**Finding the biaxial strain in its plane that gave WSeS (single layer) a set maximum zone-centre phonon frequency without LO shift**

The question was at which biaxial strain in its plane the maximum zone-centre phonon frequency without LO shift of WSeS (single layer) came to 430.2 cm⁻¹, within 0.8 cm⁻¹. This was answered by GFN1-xTB calculations in tblite. We could run the calculations at -1.6, -0.8, 0, +0.8 and +1.6 %, and at no other settings.

Started at 0 %. Result: 422.4 cm⁻¹. Since the value was too low and one run gave no direction, the next run was placed at +0.8 %. Result: 418.2 cm⁻¹. Fitting a straight line to the last two runs gave about -1.49 %. The closest setting on hand, -1.6 %, was run next and gave 430.4 cm⁻¹. The search ended here, since the result was inside the tolerance. Total: three runs.